For Fe2Co2NiPd3 (P2/m), we search for the biaxial strain in the (001) plane that gives an in-plane stress of 4.61 GPa within 0.50 GPa, using EAM in LAMMPS. For this question, the data set offers runs at -1.6, -0.8, +0.8 and +1.6 % and nowhere else.

The first run, at -1.6 %, gives -5.37 GPa. The value so far is too low. Since more stretching needs more tensile stress, the search moves to +0.8 %, which gives 2.31 GPa.

The last two runs, joined by a straight line, point to about +1.52 %. The closest available setting, +1.6 %, gives 4.41 GPa. This value falls within the tolerance of the target, so the search ends here after three runs.